**Crystals that contain sulfur screened for a given effective electron mass**

Among 14 crystals that contain sulfur, one with an effective electron mass of 1.083 mₑ, within 0.020 mₑ, was sought. Each candidate was calculated in turn with PBE+D3(BJ) in GPAW with local orbitals. Values of the band gap from earlier calculations are given below for all candidates.

| candidate | band gap (eV) |
|---|---|
| Sb2TeSeS (R3m) | 0.399 |
| Sb2S3 (Pnma) | 1.230 |
| Sb4Se5S (Pmn2_1) | 0.824 |
| Sn5Se7S3 (Cm) | 0.514 |
| Bi2Sb2Te2Se3S (Pm) | 0.570 |
| SeS11 (C2) | 1.565 |
| BiSbTeS2 (R3m) | 0.881 |
| GaInS2 (P3m1) | 0.922 |
| GaIn3Se2S2 (P3m1) | 0.576 |
| BiSbTeSeS (R3m) | 0.730 |
| SnSeS (P2_1/m) | 0.666 |
| In2SeS (R3m) | 0.546 |
| Sb8SeS11 (Pm) | 1.126 |
| GaS (P-6m2) | 1.554 |

The choice was guided by earlier results for crystals that contain sulfur, in which a larger band gap mostly went with a larger effective electron mass.

First, BiSbTeS2 was calculated: 0.156 mₑ.

Being too low, the result pointed to a larger band gap. SeS11 (1.565 eV) was calculated next and gave 1.076 mₑ.

Its result matched 1.083 mₑ within the tolerance, which made it the crystal looked for.